The biaxial strain in the (100) plane at which the volume per atom of ZrNb7 (P2/m) comes to 17.727 Å³, within 0.010 Å³, is sought. Calculations were performed with PBEsol in GPAW. No settings other than -2.25, -1.5, -0.75 and 0 % were considered in the calculations.

A first run is made at -1.5 %. It gives 17.784 Å³.

The next run used -2.25 %, which gave 17.730 Å³. This setting was chosen on the side indicated by physics, since stretching a crystal usually gives it more volume and the preceding value was too high.

The deviation from the target is within the tolerance. The search was therefore closed.